For Si8GeC7 (Pm), we want the strain along [001] under uniaxial stress at which its uniaxial stress equals 8.122 GPa within 0.900 GPa. Runs with PBE in GPAW settle this. Calculations were possible only at -2.4, -1.2, +1.2 and +2.4 %.

At -1.2 %, the first calculation gives -4.634 GPa.

The value so far is too low. Since more stretching needs more tensile stress, the next setting should lie on the side that corrects this, so we try +1.2 %, which gives 4.366 GPa.

The straight line through the last two points meets the target at roughly +2.2 %. At +2.4 %, the closest available setting, the result is 8.383 GPa.

With this result inside the tolerance, we can stop the search.